This search looks for a Debye temperature of 432.2 K, within 10.0 K, among 8 crystals that contain tin. Each candidate is calculated in turn with MACE-MPA-0 in MACE.

Earlier calculations give the volume per atom of each candidate, as listed below.

| candidate | structure | volume per atom (Å³) |
|---|---|---|
| LuAuSn | half-Heusler | 24.40 |
| TiMn2SnO6 | R3 | 11.91 |
| SnPb2Te4 | Ama2 | 37.66 |
| Ta4GeSnC4 | P3m1 | 15.63 |
| Ge2Sn5C3 | R3m | 21.21 |
| Mg4ZrSnO8 | F-43m | 11.76 |
| Sn4PbSe5 | I4/mmm | 28.17 |
| Ba3Zr2SnO9 | P-3m1 | 15.14 |

The choice of candidates follows a trend in earlier results for crystals that contain tin. There, a larger volume per atom mostly comes with a lower Debye temperature.

We start with Ge2Sn5C3, which gives 169.7 K.

The value lies below the target, so we move to a smaller volume per atom. Mg4ZrSnO8 has 11.76 Å³ and gives 540.8 K.

We draw a straight line through the last two results. It places the target near a volume per atom of 14.53 Å³. The nearest remaining candidate, Ba3Zr2SnO9 at 15.14 Å³, gives 488.3 K.

The value lies above the target, so we move to a larger volume per atom. Ta4GeSnC4 has 15.63 Å³ and gives 209.3 K.

The search ends without a match. The results so far and the search rule place the wanted crystal at a volume per atom between 15.14 Å³ and 15.63 Å³. No untried candidate has a volume per atom in that range. The closest result was that of Ba3Zr2SnO9, at 488.3 K.